### The volume per atom at which SnO2 (fluorite) reaches a given pressure

Question: at which volume per atom does the pressure of SnO2 (fluorite) reach -15.6 GPa, within 1.0 GPa? Calculations with r2SCAN in VASP 6.6.1 answer it. The calculations can be done at 10.385, 10.429, 10.515, 10.689, 11.492, 11.826 and 12.054 Å³ and at no other setting.

Start at 11.492 Å³. Result: -10.5 GPa. Because a smaller volume means a higher pressure and the current value is too high, the next setting to try is 12.054 Å³. This yields -17.7 GPa. Draw a straight line through the last two results. It meets the target at roughly 11.890 Å³. Next run: 11.826 Å³, giving -15.0 GPa. That meets the tolerance, and the search stops after three runs.